# Searching crystals of space group C2/c for a desired density of states near the Fermi level

Our target is a density of states near the Fermi level of 0.80 states/eV per atom, within 0.02 states/eV per atom, among 8 crystals of space group C2/c. Candidates are calculated one at a time with PBE in SIESTA. We start from the mean atomic mass, known in advance for all candidates:

```
candidate  mean atomic mass (u)
Sr2InPd2                    101
KFeSe2                       63
AuPt3                       196
MgZn2                        52
TiSiGe                       50
Mg2Zn                        38
Na3Bi2                       97
K3Bi2                       107
```

Earlier results for crystals of space group C2/c show that those with a higher mean atomic mass mostly have a higher density of states near the Fermi level, and we use this to guide the choice among them.

1. The first candidate is Mg2Zn, with a density of states near the Fermi level of 0.30 states/eV per atom.
2. To bring the result up, we pick a crystal with a higher mean atomic mass, namely K3Bi2 (107 u), and obtain 0.79 states/eV per atom.

That result lies within the tolerance, which makes this crystal the one sought. The search took two runs in total.